Screening films with (11-20) faces for a target electron affinity

Which of 14 films with (11-20) faces has an electron affinity of 4.040 eV, within 0.030 eV? The candidates were calculated one at a time with PBEsol in Quantum ESPRESSO 7.5 to answer this. Previous calculations supply the band gap for all candidates, listed in the table that follows.

```
candidate        crystal structure    film  band gap (eV)
Al2GaN3(11-20)                P3m1   4.7 Å           1.49
CuAgBr2(11-20)                 R3m   4.1 Å           1.38
Cd2PCl(11-20)                 P3m1   4.3 Å           1.95
GeSe(11-20)                    R3m   3.9 Å           0.97
CdSnTeSe(11-20)                R3m   6.4 Å           1.29
Zn3SeS2(11-20)                 R3m   7.7 Å           2.41
LiAlO2(11-20)                 R-3m   5.6 Å           3.49
HgCdTe2(11-20)                P3m1   6.9 Å           1.40
ZnCd2Te3(11-20)               P3m1   9.0 Å           1.55
TlBiS2(11-20)                 R-3m   8.2 Å           1.36
Hg2TeS(11-20)                  R3m   8.8 Å           0.66
Al2PN(11-20)                   R3m  10.3 Å           0.74
CdTe(11-20)               wurtzite   9.2 Å           1.64
In2SbAs(11-20)                 R3m   8.9 Å           0.72
```

Since earlier results for films with (11-20) faces mostly pair a larger band gap with a smaller electron affinity, candidates were chosen with this in mind.

Al2GaN3(11-20) is taken first, and its electron affinity comes to 3.870 eV.

As the result falls short of the target, TlBiS2(11-20), with a smaller band gap of 1.36 eV, is calculated next and gives 3.355 eV.

Against the expected trend, the result for TlBiS2(11-20) lies further from the target, a sign that more than the band gap matters. The search proceeds. Since the result lies below the target, the next candidate has a smaller band gap. It is Hg2TeS(11-20), at 0.66 eV, and it gives 4.506 eV.

A linear estimate based on the last two results suggests a band gap of about 0.94 eV. The nearest remaining candidate is GeSe(11-20), at 0.97 eV, with a result of 4.025 eV.

That matches 4.040 eV within the tolerance, so this crystal is the one being looked for.